# Finding the biaxial strain in the (0001) plane at which Al3Ga5Se8 (P3m1) attains a target density

To find the biaxial strain in the (0001) plane that gives Al3Ga5Se8 (P3m1) a density of 4.37 g/cm³ within 0.01 g/cm³, I ran a series of PBE+D3(BJ) calculations with GPAW. I could run the calculations only at the following settings: 0, +1, +2 and +3 %.

At 0 %, the first calculation yielded 4.49 g/cm³.

The last result was too high, and because stretching a crystal usually lowers its density, the following run used +1 %. It returned 4.43 g/cm³.

A linear estimate from the last two results puts the target near +2.0 %. I used the closest available setting, +2 %, which gave 4.37 g/cm³.

The result meets the target of 4.37 g/cm³ within the tolerance, which ended the search after three runs.